This entry records a search for the biaxial strain in the (100) plane that brings the band gap of BSbN2 (C2/m) to 1.142 eV, with a tolerance of 0.020 eV. Each run uses B3LYP in the unnamed plane-wave code. Before these calculations, the structures had been relaxed using rVV10. Calculations are available only at -2.4, -1.2, 0, +1.2 and +2.4 %.

Starting at 0 %, the result is 1.051 eV.
This lies below the target. To establish the direction, a second run is carried out at +1.2 %, which gives 1.145 eV.
This lies within the tolerance, so the search ends here.
By interpolation, a value of exactly 1.142 eV corresponds to about +1.16 %.